Among 9 crystals of space group P4/m, one with a maximum atomic spin moment of 1.65 μB, within 0.20 μB, is sought. Candidates are calculated one at a time with PBE+U in VASP 6.6.1.

Earlier calculations give the volume per atom of each candidate:

| candidate | volume per atom (Å³) |
|---|---|
| Eu7Ga12InCo4 | 22.01 |
| Ba4CaCr5O15 | 12.30 |
| SrFe5O8 | 14.82 |
| BaNbMn4O8 | 13.03 |
| Eu7InCo4Ge12 | 20.95 |
| SrNbNi4O8 | 11.98 |
| Ca3Gd4Pt4Sn13 | 25.64 |
| Ba4CaV5O15 | 12.57 |
| Gd7InFe4Ge12 | 19.71 |

The choice is guided by earlier results for crystals of space group P4/m: where the volume per atom is larger, the maximum atomic spin moment is mostly larger as well. Calculated first, SrFe5O8 gives 4.16 μB. This is above the target. A candidate with a smaller volume per atom should help, and SrNbNi4O8 has one, at 11.98 Å³. Its result is 1.60 μB. Being close enough to 1.65 μB, this crystal ends the search.